In this exercise, the minimum direct gap of 12 crystals that contain tin is calculated one candidate at a time, using G0W0@HSE06 in VASP, until one comes within 0.20 eV of 3.99 eV. Each crystal structure was first relaxed with HSE06, and the calculations were then performed on the relaxed structures.

For every candidate, the mean atomic mass is already known and is given in the following table.

```
candidate           mean atomic mass (u)
BaCaSnO4 (Cmc2_1)                  51.44
Li8ZrSnO8 (Amm2)                   21.86
SnO2 (Fd-3m)                       50.24
CaSn2PbO6 (P4/mmm)                 58.07
GeSnO4 (I-4)                       42.56
Sr2ZrSnO6 (P4/mmm)                 48.12
BaSnPbO4 (Cmc2_1)                  75.32
Li8SiSnO8 (Amm2)                   18.35
ZrGe2SnO6 (P4/mmm)                 45.12
SnO2 (rutile)                      50.24
Cd2Sn2AsP3 (C2)                    78.76
SrCaSn2O6 (P4/mmm)                 46.11
```

Previous work on crystals that contain tin shows that a higher mean atomic mass mostly comes with a smaller minimum direct gap, which gives us a sensible order in which to try the candidates.

Our first candidate, Li8SiSnO8, gives 6.86 eV. To bring the value down, we pick a crystal with a higher mean atomic mass: Sr2ZrSnO6, at 48.12 u. This gives 5.52 eV. Since the value is too high, we try CaSn2PbO6, whose mean atomic mass is higher at 58.07 u. The result is 3.91 eV. The target of 3.99 eV is met within the tolerance, so this is the crystal we wanted.